The question is at which biaxial strain in the (0001) plane the density of Ru4Si3Ge (R3) reaches 8.511 g/cm³, within 0.030 g/cm³. We answer it with r2SCAN calculations in GPAW. Keep in mind that the calculations are available at -1.5, 0, +1.5 and +3 % and at no other settings.

We start at 0 %. This gives 8.687 g/cm³.

At this point the result is too high. It is known that stretching a crystal usually lowers its density. Following that, the next run uses +1.5 %, and the value there is 8.507 g/cm³.

This is acceptably close to the target of 8.511 g/cm³, so the search is complete.

An interpolation between the runs places an exact 8.511 g/cm³ at about +1.47 %.